# Setting the lattice parameter c of NiPd4Pt3Si8 (Pm) by pressure

Using VASP 6.6.1 at the LDA level, we searched for the pressure giving NiPd4Pt3Si8 (Pm) a lattice parameter c of 11.7835 Å, within 0.0100 Å. We can carry out calculations at 0, 3, 6, 9 and 12 GPa, and at no other settings.

The run at 0 GPa comes out at 11.8448 Å. Because pressure usually shortens the lattice parameters, a result that is too high calls for a move towards 6 GPa. That run gives 11.7413 Å.

Drawing a straight line through the last two results suggests about 3.6 GPa. The nearest setting we can use is 3 GPa, giving 11.7890 Å. That falls within the tolerance, which ends the search after three runs.